Controlling the mean nearest-neighbour distance of In2SbP (R3m) through the strain along [1-100] under uniaxial stress

To determine the strain along [1-100] under uniaxial stress at which In2SbP (R3m) attains a mean nearest-neighbour distance of 2.6547 Å, within 0.0010 Å, a series of PBE calculations was carried out in VASP 6.6.1. Only the settings -2.4, -1.2, 0, +1.2 and +2.4 % can be examined, as the runs are restricted to these values.

The value obtained at +2.4 %, the starting point, is 2.6627 Å. Because stretching a crystal usually moves its atoms apart, a result that is too high points to the side of the range where +1.2 % lies, and the run at that setting gave 2.6606 Å. From the last two runs, a linear estimate puts the target at roughly -2.2 %. The closest setting that can be used is -2.4 %, where the value is 2.6463 Å.

A linear estimate based on the two most recent runs places the target near -0.3 %, so the next calculation is made at 0 %, the closest available setting. It yields 2.6585 Å. A straight line through the last two results reaches the target at about -0.7 %. The nearest available setting is -1.2 %, which gives 2.6523 Å. The neighbouring settings -1.2 % and 0 % enclose the target of 2.6547 Å, yet both results miss it by more than the tolerance. The best available choice is therefore -1.2 %, which gives 2.6523 Å. A straight line between the two results meets the target near -0.7 %.